Calculations with r2SCAN in the unnamed plane-wave code are used to find, among 8 crystals of space group Cm that contain phosphorus, a crystal with an effective hole mass of 0.35 mₑ, within 0.01 mₑ. The candidates are treated one at a time. The crystal structures used in these calculations had previously been relaxed with PBE.

Earlier calculations provide the band gap for every candidate. These values are collected below.

```json
[
  {"candidate": "Al3Ga2As2P3", "band gap (eV)": 1.86},
  {"candidate": "Ga2In3As2P3", "band gap (eV)": 0.60},
  {"candidate": "GaIn5P6", "band gap (eV)": 0.97},
  {"candidate": "GaAlP2", "band gap (eV)": 1.94},
  {"candidate": "AlGa2In2As2P3", "band gap (eV)": 1.13},
  {"candidate": "Al5Sb2As2P", "band gap (eV)": 1.28},
  {"candidate": "Lu2TaPO8", "band gap (eV)": 3.34},
  {"candidate": "AlGa2In3P6", "band gap (eV)": 1.23}
]
```

Earlier results for crystals of space group Cm that contain phosphorus show that those with a larger band gap mostly also have a larger effective hole mass. This tendency guides the choice of candidates here.

Starting with AlGa2In2As2P3, the calculated effective hole mass is 0.19 mₑ. Since the result falls short of the target, the next candidate is chosen with a larger band gap. This is AlGa2In3P6, with a band gap of 1.23 eV, and its calculation yields 0.26 mₑ. The result is below the target, which points to a crystal with a larger band gap. For Al3Ga2As2P3, with a band gap of 1.86 eV, the value obtained is 0.27 mₑ. This value is too low, so a crystal with a larger band gap is considered next: GaAlP2, whose band gap is 1.94 eV. It gives 0.35 mₑ. This crystal is therefore the one that was sought, and the search ends after four runs.